Calculations with rev-vdW-DF2, run in VASP 6.6.1, are used here to find the biaxial strain in the (001) plane that brings the mean nearest-neighbour distance of WMo3O12 (Pm) to 1.7896 Å within 0.0006 Å. Here the choice is restricted: a run can be set up at 0, +1.5, +3 and +4.5 %, but nowhere else.

A first calculation is made at 0 %. It returns 1.7784 Å. The result so far is too low, and physics points the way: stretching a crystal usually moves its atoms apart. Moving accordingly to +3 % gives 1.7855 Å.

By a linear estimate from the last two runs, the target lies near +4.7 %. The run at +4.5 %, the nearest setting available, gives 1.7897 Å. That is within the tolerance, so the search ends after three runs.